At what strain along [1-100] under uniaxial stress is the transverse strain of MoN (WC type) equal to -0.23 %, within 0.04 %? r2SCAN calculations in VASP give the answer. Runs are possible only at the following settings: -2, -1, +1 and +2 %.

Starting at -2 % gives 0.46 %.

The value so far is too high. Since a crystal that is stretched in one direction usually shrinks across it, the next setting is -1 %. It gives 0.23 %.

A straight line through the last two runs reaches the target at about +1.0 %. The nearest available setting is +1 %, which gives -0.22 %.

That result is close enough to -0.23 %. The search stops after three runs.